Calculations with MACE-MPA-0 in MACE are used to determine the biaxial strain in the (001) plane at which CuO (P4_2/mmc) attains a density of 5.67 g/cm³, to within 0.02 g/cm³. It should be kept in mind that the available settings are restricted to -1.5, 0, +1.5 and +3 %, and no calculation can be performed between or beyond them.

A first calculation at 0 % yields 5.90 g/cm³. It is known that stretching a crystal usually lowers its density. With the current value too high, this fixes the side on which the search must continue, and the run with +3 % returned 5.68 g/cm³. With this value inside the tolerance, the search comes to an end.